Search over biaxial strain in the (100) plane for a target band gap in Sb2Se3 (Pnma)

Calculations with HSE06+D3 in VASP 6.6.1 were run to find the biaxial strain in the (100) plane that brought the band gap of Sb2Se3 (Pnma) to 1.39 eV within 0.01 eV. The calculations could be set up at -3, -2, -1 and 0 % and at no other settings.

The first run, at −2 %, gave 1.35 eV. This was too low. With only one run, the direction was not yet known, so a second run was made at 0 %. It gave 1.42 eV.

A straight-line estimate through the last two results gave roughly −0.9 %. Rounded to the nearest available setting, −1 %, this yielded 1.39 eV. This was within the tolerance, and the search ended after three runs.